Al3Ga3Ni2Pt2 (Pm): finding the biaxial strain in the (001) plane that gives the wanted volume per atom

The task: find the biaxial strain in the (001) plane at which Al3Ga3Ni2Pt2 (Pm) has a volume per atom of 15.526 Å³, within 0.040 Å³. We use RPBE in SIESTA for each run. The calculations can be done at -1.5, 0, +1.5 and +3 %. No other settings are available.

At 0 %, the first run gives 15.796 Å³.
With the value too high, we look to what we know: stretching a crystal usually gives it more volume. This points to -1.5 %, which gives 15.524 Å³.
Good, that is within the tolerance. No more runs are needed.